Here we ask which of 10 crystals of three elements comes within 0.1 mₑ of an effective hole mass of 0.9 mₑ. Calculations with revPBE+D3(BJ) in VASP 6.6.1 are run for one candidate after another.

Earlier calculations provide the minimum direct gap of every candidate, as listed here.

```
candidate  structure  minimum direct gap (eV)
SrMg2F6        P-3m1                    6.521
SrCa2F6        P-3m1                    7.353
KBiO2           R-3m                    1.779
CaZn5O6         P3m1                    0.948
Al3Sb2As        Imm2                    1.155
LiBiO2          R-3m                    1.399
RbBiO2          R-3m                    1.689
Al2SbAs          R3m                    0.609
MgSnO2        P2_1/m                    2.204
Al2TeSe          R3m                    1.309
```

Among crystals of three elements, a larger minimum direct gap usually goes with a larger effective hole mass, according to earlier results. This helps us decide which candidate to try next.

The search opens with MgSnO2, whose calculated effective hole mass is 1.1 mₑ.

The result is above the target. We therefore move to a smaller minimum direct gap and try KBiO2 (1.779 eV), which gives 2.3 mₑ.

KBiO2 did not behave as the rule of thumb suggested: its result moved away from the target. So the minimum direct gap is not the whole story, and we keep searching. We are too high, which points to a crystal with a smaller minimum direct gap. With 0.609 eV, Al2SbAs fits, and it gives 0.2 mₑ.

A linear estimate from the last two results suggests a minimum direct gap of roughly 0.999 eV. CaZn5O6, with 0.948 eV, is the nearest candidate left, and its result is 0.9 mₑ.

With that, this crystal meets the target of 0.9 mₑ, and no further candidates need checking.